On the biaxial strain in the (001) plane required for a specified mean nearest-neighbour distance in CdSe (zinc blende)

For CdSe (zinc blende), the biaxial strain in the (001) plane is to be found at which the mean nearest-neighbour distance equals 2.6692 Å within 0.0005 Å. To this end, a series of calculations is performed in SIESTA with PBE. Runs were possible at -1, -0.5, 0, +0.5 and +1 % only, and the discussion below is confined to these settings.

The first calculation, at 0 %, gives 2.6727 Å. At -1 %, the calculation gives 2.6681 Å. This setting was selected because the preceding value was too high and because stretching a crystal usually moves its atoms apart. Since the results at -1 % and 0 % bracket the target, an intermediate setting, -0.5 %, is chosen next. The result is 2.6705 Å. No available setting reproduces the target of 2.6692 Å within the tolerance. The target lies between the results for the neighbouring settings -1 % and -0.5 %, yet neither is sufficiently close. The nearer of the two is -1 %, with 2.6681 Å, and a linear interpolation between the two results reaches the target at approximately -0.77 %.